Which of these 12 crystals with the rock-salt structure has a Grüneisen parameter of 1.66, within 0.02? We find out by calculating Grüneisen parameter for one candidate after another with PET-OMAD-S in UPET. From earlier calculations we already know the formation energy for every candidate. The table lists them.

| candidate | formation energy (eV/atom) |
|---|---|
| VC | -0.54 |
| CsBr | -1.89 |
| BaS | -2.11 |
| MgTe | -0.83 |
| YN | -1.88 |
| SrS | -2.21 |
| InP | -0.02 |
| ScP | -1.55 |
| CaS | -2.22 |
| MgS | -1.50 |
| HfN | -1.94 |
| NaBr | -1.66 |

Looking at earlier results for crystals with the rock-salt structure, we see that a higher formation energy usually comes with a larger Grüneisen parameter. That tells us where to look.

First up is VC: 2.03.

The value being too high, the search turns to NaBr, which has a lower formation energy (-1.66 eV/atom). Its calculated value is 1.66.

This crystal fits, and the search ends after two runs.